The search covers 13 crystals that contain cadmium. Band gap is calculated successively with PBE in Quantum ESPRESSO 7.5 until a value within 0.090 eV of 0.537 eV is found. Earlier calculations give the following formation energy for each candidate.

```
candidate           formation energy (eV/atom)
MgZn2Cd2Te5 (R3m)                      −0.5340
MgCdGe2O6 (R3)                         −1.7406
MgZnCd2O4 (Cm)                         −1.4826
CdCo6Ge6 (P6/mmm)                      −0.0818
Cd3HgS4 (Cm)                           −0.5137
Mg2Cd2TeSe3 (Pmm2)                     −0.8551
CdHg4Se5 (I-4m2)                       −0.2798
CdCu2O3 (Cm)                           −0.5383
ZnCd5SeS5 (P3m1)                       −0.6392
Cd3TeSeS (P3m1)                        −0.5387
Mg2ZnCdAgAu (P3m1)                     −0.2348
MgZn2CdTe4 (P3m1)                      −0.5534
Sc2CdO4 (spinel)                       −2.8379
```

In earlier results for crystals that contain cadmium, formation energy and band gap mostly move in opposite directions: a higher formation energy means a smaller band gap. This informs which candidate is tried.

1. The first candidate is Mg2Cd2TeSe3. Its band gap is 1.001 eV.
2. Too high. Next candidate with a higher formation energy: Cd3HgS4 (−0.5137 eV/atom), result 0.584 eV.

This is the crystal being searched for, and the search ends.